We search 10 crystals that contain magnesium for a bulk modulus of 140 GPa within 3 GPa. The bulk modulus of each candidate is calculated separately with PBEsol in VASP 6.6.1. The table below gives the formation energy of each candidate. All values come from earlier calculations.

| candidate | structure | formation energy (eV/atom) |
|---|---|---|
| Mg3PbB | Pm-3m | 0.173 |
| MgZnTe2 | P3m1 | −0.586 |
| MgPb2SeS2 | P-3m1 | −0.789 |
| K4Mg4SbP3 | I4mm | −0.624 |
| MgCdS2 | I-42d | −1.017 |
| Na2Mg2CS | P4mm | −0.222 |
| Mg3AsP | Cmme | −0.455 |
| Mg4ZrSnO8 | P2/m | −2.690 |
| Mg2Zn3CdO6 | P31m | −1.815 |
| Mg2PI | R-3m | −0.844 |

The choice of candidates is guided by earlier results for crystals that contain magnesium. In these, the bulk modulus is mostly lower when the formation energy is higher.

Starting with Mg2Zn3CdO6, the result is 129 GPa. The value lies below the target. The next choice is Mg4ZrSnO8, with a lower formation energy of −2.690 eV/atom. It gives 141 GPa. This crystal meets the target within the tolerance. The search is complete.